Which of the crystals that contain oxygen has the shear modulus I am after

Using r2SCAN in VASP 6.6.1, I compute the shear modulus of one candidate after another among 13 crystals that contain oxygen until one is at 16.82 GPa to within 4.00 GPa.

Here is the volume per atom of each candidate, as known from earlier work:

```
candidate  structure  volume per atom (Å³)
MgTa2O6         C2/m                  12.4
SrGe2PbO6      Fm-3m                  11.2
AlBiO3           R3c                  11.0
LaSbO3           R3m                  20.6
MgAlGaO4        Imma                   9.9
WTeO6         P4/mmm                  13.5
CuAgBi2O4      P-6m2                  17.8
K2TaNbO6      P4/mmm                  12.9
SrPbO3          Imma                  14.9
Ti2SiGeO8      I-4m2                  10.1
Sr2YFeO6       Fm-3m                  13.0
Zr2N2O        I4/mmm                  17.8
HfO2          rutile                  12.4
```

Previous results for crystals that contain oxygen link a larger volume per atom with a lower shear modulus in most cases, and I choose the next candidate with that in mind. Starting with Ti2SiGeO8, I get a shear modulus of 92.96 GPa. Above target. Next candidate: SrPbO3, volume per atom 14.9 Å³, which is larger. It gives 47.99 GPa. To bring the value down I chose Zr2N2O, whose volume per atom of 17.8 Å³ is larger. Its result is 40.84 GPa. The result is above the target, so I picked LaSbO3, with a larger volume per atom of 20.6 Å³. Result: 15.00 GPa. Good enough: this crystal meets the target, and it took four runs.